### Finding a target formation energy within crystals of space group Pmm2

Using revPBE in SIESTA 5.4.2, I calculate the formation energy of 12 crystals of space group Pmm2 one at a time until one gives 0.651 eV/atom within 0.040 eV/atom.

The volume per atom of each candidate is known from earlier calculations and is listed below.

<table>
<tr><th>candidate</th><th>volume per atom (Å³)</th></tr>
<tr><td>CdHgSeS</td><td>29.4</td></tr>
<tr><td>TaWSiN</td><td>13.5</td></tr>
<tr><td>Pb2SeS</td><td>30.1</td></tr>
<tr><td>NbRe2WP4</td><td>14.9</td></tr>
<tr><td>BAsC2</td><td>9.6</td></tr>
<tr><td>WMoSiN</td><td>13.1</td></tr>
<tr><td>KInTeS</td><td>39.2</td></tr>
<tr><td>Zr3HfTi4Si8</td><td>16.8</td></tr>
<tr><td>Zr3Ti4NbSi8</td><td>16.4</td></tr>
<tr><td>KScTeS</td><td>38.1</td></tr>
<tr><td>Zr3Ti4VSi8</td><td>16.2</td></tr>
<tr><td>TaNbN2</td><td>11.1</td></tr>
</table>

I chose candidates with this in mind: among crystals of space group Pmm2, earlier results show that the formation energy is mostly lower where the volume per atom is larger.

For KInTeS, the first candidate, I get -0.781 eV/atom.

To bring the value up, I pick BAsC2, with a smaller volume per atom (9.6 Å³), and get 0.633 eV/atom.

This crystal meets the target of 0.651 eV/atom, which ends the search.